To find the biaxial strain in the (0001) plane that gives AlGa2InSb4 (R3m) a volume per atom of 30.228 Å³ (within 0.100 Å³), I ran a series of PBEsol calculations in VASP. Only the following settings can be run: -3, -1.5, 0, +1.5 and +3 %.

A first run at +3 % comes out at 31.552 Å³. The value so far is too high. Since stretching a crystal usually gives it more volume, the next setting to try is 0 %, which gives 30.239 Å³. This result is close enough to 30.228 Å³, and the search ends after two runs.